# Finding a crystal with a wanted mean nearest-neighbour distance among crystals of space group Pc

There are 9 crystals of space group Pc to choose from, and the one wanted has a mean nearest-neighbour distance of 2.64 Å, to within 0.03 Å. Its mean nearest-neighbour distance is found by calculations with PET-OMat-S+D3(BJ) in UPET, done for one candidate after another.

The following table gives the mean atomic mass of all candidates, which is known beforehand.

```
candidate	mean atomic mass (u)
TaNbSb2	129.34
Zn2SiGeP4	44.42
MgZn3O4	35.56
GeSeS	61.22
AlGaIn2N4	47.80
Zn2GeSnN4	47.27
ZrHfO4	55.62
NaLiNb2Br12	73.41
Nb2AsP	72.93
```

Earlier results for crystals of space group Pc show that those with a higher mean atomic mass mostly also have a larger mean nearest-neighbour distance. This was used to guide the choice of candidates. The first calculation is for Zn2SiGeP4 and gives 2.28 Å. Since the result is below the target, a crystal with a higher mean atomic mass is chosen next. This is Nb2AsP, whose mean atomic mass is 72.93 u, and it gives 2.55 Å. A straight line through the two latest results points to a mean atomic mass near 82.43 u. The remaining candidate closest to this is NaLiNb2Br12 (73.41 u). The calculation yields 2.56 Å. The value is too low. The next choice is therefore TaNbSb2, which has a higher mean atomic mass of 129.34 u, and its result is 2.77 Å. Taking the results so far together with the rule that guided the search, the crystal we were looking for should have a mean atomic mass between 73.41 u and 129.34 u. None of the remaining candidates falls in that range, so the search ends here without a match. The closest result was that of NaLiNb2Br12, at 2.56 Å.